Calculations with LDA in VASP 6.6.1 are used to find the biaxial strain in the (0001) plane for which Sc4InN5 (R-3m) attains a volume per atom of 11.52 Å³, to within 0.03 Å³. The settings considered here are restricted to -2, -1, 0, +1 and +2 %.

Starting at 0 %, the calculation gives 11.19 Å³. It is known that stretching a crystal usually gives it more volume. With the current value too low, the calculation was therefore repeated at +2 %, which yielded 11.52 Å³. With this value, the target of 11.52 Å³ is met within the tolerance, so the search was ended after two runs.